The share of Se replaced by S at which NbMoSe4 (single layer) reaches a given mean nearest-neighbour distance

The runs below search for the share of Se replaced by S that gives NbMoSe4 (single layer) a mean nearest-neighbour distance of 2.4214 Å, allowing 0.0060 Å either way. They were done with r2SCAN in VASP. Within this data set, results can only be looked up at 0, 25, 50, 75 and 100 %.

At 0 %, the first calculation gives 2.5532 Å. The search started at one end of the available settings. That first value is too high, so the remaining candidates all lie on one side, and 50 % comes next. Its result is 2.4637 Å. Drawing a straight line through the last two results puts the target near 74 %. The closest setting that can be used is 75 %, and it gives 2.4432 Å. The last step went the right way but not far enough, so the next run is at 100 %, further on. It gives 2.4250 Å. That lies close enough to the target of 2.4214 Å, so no further runs are needed.